Tuning the mean nearest-neighbour distance of WMoSe4 (P-6m2) by biaxial strain in the (0001) plane

The aim was to find the biaxial strain in the (0001) plane at which the mean nearest-neighbour distance of WMoSe4 (P-6m2) came to 2.5275 Å, within 0.0010 Å. The runs used rev-vdW-DF2 in Quantum ESPRESSO 7.5. Only a fixed set of settings was available for the simulations: -3.6, -2.4, -1.2 and 0 %.

The first run, at 0 %, gave 2.5356 Å. With the current value too high, the search drew on a basic fact: stretching a crystal usually moves its atoms apart. Following it, the next run was made at -2.4 % and gave 2.5212 Å. A straight line through the last two runs reached the target at about -1.4 %. The nearest available setting was -1.2 %, which gave 2.5281 Å. This matched 2.5275 Å closely enough, and the search was complete.